Which of 12 crystals of space group R-3m that contain oxygen has a longitudinal speed of sound of 7.1 km/s, within 0.1 km/s? To answer this, the longitudinal speed of sound of one candidate after another is calculated with SevenNet-0 in SevenNet. Previous calculations supply the volume per atom of all candidates, as shown in the table below.

```
candidate,volume per atom (Å³)
Cs2Ga2SO3,22.65
Zn2AlIn3O8,12.41
Ti2MnNi3O8,10.97
Zn2Al3GaO8,10.02
NaCu3O2,14.69
GdSiO,17.64
Cu3AgO2,14.04
Zr3HfO8,11.25
Mg4Zn3O7,9.88
KBiO2,18.03
RbKSn2O3,23.39
K2ZnS2O6,14.23
```

Earlier results for crystals of space group R-3m that contain oxygen show that those with a larger volume per atom mostly have a lower longitudinal speed of sound. This trend guides the choice of the next candidate.

1. The first candidate is Cu3AgO2, and its longitudinal speed of sound comes out as 3.8 km/s.
2. The result lies below the target, so the next choice is Mg4Zn3O7, with a smaller volume per atom of 9.88 Å³. This gives 7.1 km/s.

This crystal is therefore the one that was looked for, and the search ends here.